Finding a crystal with a chosen density among crystals of two elements

Which of 13 crystals of two elements has a density of 11.532 g/cm³, within 0.500 g/cm³? The density is calculated with PET-MAD-S 1.6 in UPET, one candidate at a time. We already know the mean atomic mass of all candidates:

| candidate | mean atomic mass (u) |
|---|---|
| CaGe2 (P6_3mc) | 61.8 |
| Mg2Si (antifluorite) | 25.6 |
| LaB12 (Fm-3m) | 20.7 |
| PO2 (fluorite) | 21.0 |
| PdPt (Fd-3m) | 150.8 |
| TaGe2 (P6_222) | 108.7 |
| MgO (wurtzite) | 20.2 |
| TiSi (Cmmm) | 38.0 |
| Ru9Mo (P-6m2) | 100.6 |
| BiSb (P2/c) | 165.4 |
| Ta3Sn (Pm-3n) | 165.4 |
| TaSi2 (P6_422) | 79.0 |
| YTl3 (Cu3Au type) | 175.5 |

We can be guided by a trend seen before in crystals of two elements: those with a higher mean atomic mass mostly have a higher density.

The first candidate is Mg2Si, and its density comes out as 2.008 g/cm³. We are below the target, so we move to PdPt, with a higher mean atomic mass of 150.8 u. Its result is 16.565 g/cm³. From a straight line through the last two results we estimate a mean atomic mass of 107.5 u. The nearest candidate left is TaGe2, with 108.7 u, giving 11.339 g/cm³. The result fits the target of 11.532 g/cm³, so this is the crystal we wanted. In all, the search took three runs.